**A target density among crystals that contain manganese**

Which of 11 crystals that contain manganese has a density of 6.4 g/cm³, within 0.2 g/cm³? To find out, we run PBEsol calculations in VASP, one candidate per run. Each candidate comes with a known mean atomic mass:

| candidate | structure | mean atomic mass (u) |
|---|---|---|
| MnNi5 | Cmmm | 58.1 |
| Ti2MnPbO6 | R3 | 45.4 |
| KLiMn2O4 | Pmm2 | 27.5 |
| YMnO3 | P6_3/mmc | 38.4 |
| MnFe2PtGe2 | P3m1 | 84.5 |
| Mn2FeNi | P4/mmm | 56.1 |
| MnAlGe | P4/nmm | 51.5 |
| Mn2NiCuBiSb | P-4m2 | 93.8 |
| SrCaHfMnO6 | Pmmm | 45.7 |
| CaMnBi2 | I4/mmm | 128.2 |
| MgMn3S4 | P-4m2 | 39.7 |

Because earlier results for crystals that contain manganese show a higher mean atomic mass mostly paired with a higher density, the mean atomic mass guides which candidate to try.

Our first calculation is for Mn2NiCuBiSb, which comes to 8.7 g/cm³. The value is too high. A crystal with a lower mean atomic mass is taken next, MnNi5 (58.1 u), and gives 9.0 g/cm³. Here the rule of thumb fails, since MnNi5 ends up further from the target, so something besides the mean atomic mass plays a part. To lower the result, we choose KLiMn2O4, whose mean atomic mass of 27.5 u is lower. The calculation gives 3.8 g/cm³. Drawing a straight line through these two points, the target falls near a mean atomic mass of 42.8 u. Closest among the remaining crystals is Ti2MnPbO6 (45.4 u), which gives 6.6 g/cm³. So this is the crystal we were looking for.